**Tuning the volume per atom of PbS (rock salt) through the biaxial strain in the (111) plane**

Target: a volume per atom of 25.05 Å³ for PbS (rock salt), within 0.04 Å³. The biaxial strain in the (111) plane is varied in LDA runs with VASP. Calculations can be done at -2, -1, 0, +1 and +2 % and at no other settings.

At +1 %, the first run gives 25.23 Å³.

The value so far is too high. Since stretching a crystal usually gives it more volume, the next run uses 0 %, which gives 25.05 Å³. The target, 25.05 Å³, is reached within tolerance, so the search ends here after two runs.